Tuning CoCu3 (Pmmm) to a set volume per atom through the biaxial strain in the (001) plane

Search for CoCu3 (Pmmm): at what biaxial strain in the (001) plane is the volume per atom equal to 11.906 Å³, within 0.020 Å³? Each run is an MEAM calculation in LAMMPS. Runs are available only at 0, +1, +2 and +3 %.

The first run is at 0 %. It gives 11.771 Å³.

So far the value is too low. The search moves to +1 % because stretching a crystal usually gives it more volume. Result: 11.911 Å³. That is close enough to 11.906 Å³. Search done after two runs.